To determine at which strain along [010] under uniaxial stress the volume per atom of Al3InN4 (Cm) comes to 11.419 Å³ (within 0.020 Å³), we performed a series of r2SCAN calculations with VASP. Runs can be carried out only at -3, -1.5, 0, +1.5 and +3 %, with no intermediate settings.

The search starts at 0 % with a result of 11.611 Å³.

So far the value is too high. It is known that stretching a crystal usually gives it more volume, and the search therefore continues with -3 %, for which we obtain 11.427 Å³.

With this result inside the tolerance, the search stops, having taken two runs in total.